The question here concerns Sb2Te3 (R-3m): for what share of Sb replaced by Mg is its distance to the site's neighbours equal to 2.991 Å, within 0.002 Å? I address it with PET-MAD-S 1.6+D3(BJ), as implemented in UPET. The available data are limited to the settings 0, 7.14, 12.5 and 25 %.

The first run, at 12.5 %, gives 2.986 Å. Being below the target, this result calls for a second run to establish the direction. At 0 % I obtain 3.074 Å.

Since the target is bracketed by the runs at 0 % and 12.5 %, the next run was at 7.14 %, between the two. The result is 2.991 Å. This meets the target of 2.991 Å within the tolerance, which concludes the search.